The question was which share of Sc replaced by Ga brings the density of Sc2O3 (R-3c) to 6.5 g/cm³, give or take 0.1 g/cm³. I answered it with r2SCAN runs in the unnamed plane-wave code. Keep in mind that the settings are limited to 0, 37.5, 50, 75 and 100 %.

The starting point was 0 %, which gave 3.9 g/cm³. Since the first setting sits at the edge of the range and fell short, only one direction is open. I ran 50 % next. The result is 5.1 g/cm³.

That went the right way, but not far enough. Next was 100 %, further on. It gave 6.5 g/cm³. This lies within the tolerance of the target. The search took three runs.